A target effective electron mass among crystals that contain nitrogen

This search goes through 12 crystals that contain nitrogen to find an effective electron mass of 0.538 mₑ, within 0.020 mₑ. One candidate is calculated at a time, using r2SCAN in the unnamed plane-wave code. Earlier calculations give the band gap for each candidate, as listed below.

| candidate | structure | band gap (eV) |
|---|---|---|
| YSc2InN4 | I4/mmm | 1.03 |
| Y2Sc5InN8 | P4/mmm | 0.64 |
| Hf3Ge3N8 | Cc | 2.88 |
| Sc2TaN3O | Immm | 0.44 |
| Sc4Al2GaInN8 | P2/m | 1.30 |
| ZnTeH4N2 | P2_1 | 2.76 |
| HfTiPb2N4 | Cm | 2.34 |
| TiSi4GeN8 | Pm | 2.40 |
| BN | wurtzite | 5.75 |
| Mg3ZnC4N8 | R-3m | 2.98 |
| Y3AlInN5 | Imm2 | 1.35 |
| Ga3In2N5 | R3m | 0.53 |

For crystals that contain nitrogen, earlier results show that the effective electron mass is mostly larger where the band gap is larger. This helps in choosing which candidate to try.

The search starts with Y3AlInN5, which gives 0.360 mₑ. That is too low, so the next candidate has a larger band gap: HfTiPb2N4, with 2.34 eV. It gives 0.469 mₑ. Joining the last two results by a straight line suggests a band gap of about 2.97 eV. Mg3ZnC4N8, at 2.98 eV, is the nearest remaining candidate and gives 0.634 mₑ. By a linear estimate from the last two results, the target lies near a band gap of 2.61 eV. The closest candidate left is ZnTeH4N2 (2.76 eV). It gives 0.437 mₑ. The result is below the target. A crystal with a larger band gap is next, Hf3Ge3N8 at 2.88 eV, and it gives 0.528 mₑ. That settles it: this is the crystal that was looked for.